The aim was a volume per atom of 16.738 Å³ for TaNbAs2P2 (Cm), with a tolerance of 0.010 Å³, reached by varying the strain along [001] under uniaxial stress. All runs were done in GPAW at the PBEsol level. Runs were available for 0, +1, +2 and +3 %, and only for these.

The search began at 0 %, which gave 16.656 Å³. +1 % was run next and gave 16.738 Å³. It lay on the side indicated by physics, since stretching a crystal usually gives it more volume and the value so far had been too low. Since this met the target within the tolerance, the search was complete after two runs.